Finding the biaxial strain in the (001) plane that gives Ga2AsP (P-4m2) a chosen mean nearest-neighbour distance

At what biaxial strain in the (001) plane does the mean nearest-neighbour distance of Ga2AsP (P-4m2) come to 2.463 Å, within 0.001 Å? I answered this with GFN1-xTB calculations in tblite. The calculations were limited to the settings -0.5, 0, +0.5 and +1 %. Any answer therefore refers to one of these values rather than to a point in between.

The first run, at −0.5 %, gives 2.455 Å. It is known that stretching a crystal usually moves its atoms apart. As the result up to this point was too low, this pointed towards 0 %, which gave 2.459 Å. A straight line through the last two runs reaches the target at about +0.50 %. The nearest available setting is +0.5 %, which gives 2.463 Å. Since this is within the tolerance, the search stopped at this point, having taken three runs.